### Identification of a crystal with a specified ionisation energy among films that contain lead

A crystal with an ionisation energy of 4.03 eV, within a tolerance of 0.05 eV, is sought among 16 films that contain lead. Calculations are performed one crystal at a time, with PBEsol in VASP 6.6.1. The band gap of each candidate is known from earlier calculations and is listed below.

| candidate | crystal structure | film | band gap (eV) |
|---|---|---|---|
| CdPbS2(11-20) | R-3m | 6.0 Å | 0.46 |
| CaPbTe2(11-20) | – | 9 Å, Te at the surface | 1.41 |
| Pb3TeSe2(110) | I4/mmm | 12.5 Å | 0.71 |
| Ba2PbAs2(100) | Cmc2_1 | 6.7 Å | 0.43 |
| CdPbTe2(11-20) | R-3m | 8.8 Å | 0.51 |
| Pb5Se4S(110) | I4/mmm | 6.1 Å | 1.16 |
| MgPbSe2(11-20) | R-3m | 4.1 Å | 2.24 |
| Sn4Pb2Te3Se3(110) | P2/m | 3.8 Å | 0.26 |
| Pb4Te2SeS(010) | C2/m | 4.4 Å | 1.32 |
| Li2GePbS4(100) | I-42m | 16.2 Å | 1.91 |
| SnPbSeS(11-20) | P3m1 | 4.1 Å | 1.36 |
| SnPb4Te3S2(11-20) | R-3m | 8.8 Å | 0.89 |
| Cd2Pb3Te4Se(11-20) | R-3m | 8.8 Å | 0.68 |
| Mg2PbSe3(001) | – | 9 Å, Mg at the surface | 0.27 |
| Ge3Pb2Te5(11-20) | – | 10 Å, Pb at the surface | 0.19 |
| BaSnPbO4(001) | – | 13 Å, Pb at the surface | 2.34 |

Among films that contain lead, a larger band gap has mostly been found together with a higher ionisation energy in earlier results, and the search is guided accordingly. A first calculation for Li2GePbS4(100) gave an ionisation energy of 6.19 eV. As the last result is too high, Sn4Pb2Te3Se3(110), with a smaller band gap (0.26 eV), was calculated next and gave 4.45 eV. Since the value was above the target, Ge3Pb2Te5(11-20) was tried next, with a smaller band gap of 0.19 eV. The result was 4.01 eV. The value falls within the tolerance, so the search was stopped at this crystal.